**Finding the right biaxial strain in the (001) plane for the mean nearest-neighbour distance of YPtSb (half-Heusler)**

The question was at which biaxial strain in the (001) plane the mean nearest-neighbour distance of YPtSb (half-Heusler) reaches 2.844 Å, to within 0.002 Å. I've tried to answer it with PET-OMat-S calculations in UPET. We can run at -2, -1, 0, +1 and +2 %, but not at anything in between or beyond those.

I started at 0 %, which gave 2.864 Å. Because stretching a crystal usually moves its atoms apart, a value that is too high tells you which side of the range to search. I therefore went to -2 % and got 2.844 Å. That falls within the tolerance, so no further runs were needed.